The goal is a volume per atom of 32.4 Å³ for Cs4Au7Sn2 (R-3m), within 0.1 Å³. We look for the share of Cs replaced by Rb that gives it. The runs use PET-OMat-S in UPET 0.3.1. The catch is that runs exist for 0, 25, 50, 75 and 100 % and for nothing in between.

We start at 25 %. The result is 32.7 Å³. The result is too high. We need a second point to see the trend. At 0 % we get 33.1 Å³. The last two runs define a straight line. That line reaches the target around 44 %. So we go to 50 %, which gives 32.4 Å³. This meets the target 32.4 Å³ within the tolerance. No more runs are needed.